There are 14 chlorine-doped crystals. We need one with a change in volume per atom of 3.6 % within 0.2 %. Each candidate is run separately with PBE in VASP.

The table lists the distance to the site's neighbours for each candidate, from earlier calculations.

| candidate | crystal structure | defect | mean distance to neighbours (Å) |
|---|---|---|---|
| TeO3 | R-3c | Cl-doped, cell of 32 atoms | 2.401 |
| Se | Pbam | Cl-doped, cell of 32 atoms | 2.603 |
| Ta4C3 | R3m | Cl-doped, cell of 28 atoms | 2.467 |
| YB2 | P6/mmm | Cl-doped, −1% biaxial strain in the (0001) plane, cell of 24 atoms | 2.406 |
| ZnCdSeS | P3m1 | Cl-doped, cell of 32 atoms | 2.726 |
| TiNb2C3 | Immm | Cl-doped, cell of 30 atoms | 2.490 |
| Zn4SeS3 | Amm2 | Cl-doped, cell of 32 atoms | 2.603 |
| MgHgS2 | R3m | Cl-doped, cell of 28 atoms | 2.868 |
| Zr2CN | P-3m1 | Cl-doped, cell of 36 atoms | 2.568 |
| Ba2CuSeO2 | P4/mmm | Cl-doped, cell of 24 atoms | 2.252 |
| MgPbSeS | R3m | Cl-doped, cell of 28 atoms | 2.699 |
| K2S | antifluorite | Cl-doped, cell of 24 atoms | 3.418 |
| MgZnO2 | R-3m | Cl-doped, cell of 28 atoms | 2.454 |
| CdS | NiAs type | Cl-doped, cell of 36 atoms | 2.935 |

The choice follows a trend seen in earlier results. For chlorine-doped crystals, those with a larger distance to the site's neighbours mostly have a smaller change in volume per atom.

First candidate: Cl-doped MgHgS2. Its change in volume per atom is 2.9 %. The result is below target. We move to a smaller distance to the site's neighbours and pick Cl-doped MgPbSeS (2.699 Å). Result: 1.0 %. For Cl-doped MgPbSeS the result moved away from the target. The distance to the site's neighbours is a rough guide only. We continue. Being below the target, this points to a crystal with a smaller distance to the site's neighbours, and Cl-doped Ba2CuSeO2, at 2.252 Å, yields 3.9 %. By a straight line through the last two results, the target lies near 2.298 Å in distance to the site's neighbours. Cl-doped TeO3 is closest at 2.401 Å. It gives 5.3 %. Cl-doped TeO3 breaks the rule of thumb. Its result is further from the target, so the distance to the site's neighbours alone is not enough. The search continues. Since the value was above the target, Cl-doped Se was tried next, with a larger distance to the site's neighbours of 2.603 Å. The result was 1.1 %. A straight line through the last two results puts the target at a distance to the site's neighbours of about 2.483 Å. Of those left, Cl-doped TiNb2C3 comes nearest (2.490 Å). It gives 3.6 %. This crystal fits the target 3.6 %. The search ends here, after six runs.